### The lattice parameter a of Al3B5N8 (P-6m2) as a function of the pressure

At which pressure does the lattice parameter a of Al3B5N8 (P-6m2) come to 2.7622 Å, within 0.0020 Å? This question is answered here with rev-vdW-DF2 calculations in VASP 6.6.1. Only the settings 0, 2, 4, 6 and 8 GPa were available for the runs.

The search begins at 0 GPa, where the result is 2.7749 Å. It is known that pressure usually shortens the lattice parameters. As the current value was too high, this pointed towards 2 GPa, and that run returned 2.7627 Å. This meets the target of 2.7622 Å within the tolerance, which brought the search to an end.